We want to find the share of Pb replaced by Sn at which the mean nearest-neighbour distance of PbO (single layer) reaches 2.2604 Å, within 0.0040 Å. To answer this, we run MACE-MPA-0 calculations in MACE. We are restricted here to a fixed set of settings, namely 0, 25, 50 and 75 %.

We begin at 25 %, which gives 2.2827 Å. The value is above the target. With only one run we cannot yet tell the direction, so we try 75 % next, which gives 2.2463 Å.

If we draw a straight line through the last two results, it meets the target near 56 %. We therefore run at 50 %, the closest available setting, and obtain 2.2680 Å. At this point the search stops. The results for 50 % and 75 %, two adjacent settings, enclose the target of 2.2604 Å, but neither is within the tolerance, and no setting lies between them. Of the two, 50 % comes closest with 2.2680 Å. Interpolating linearly, one would expect the target near 59 %.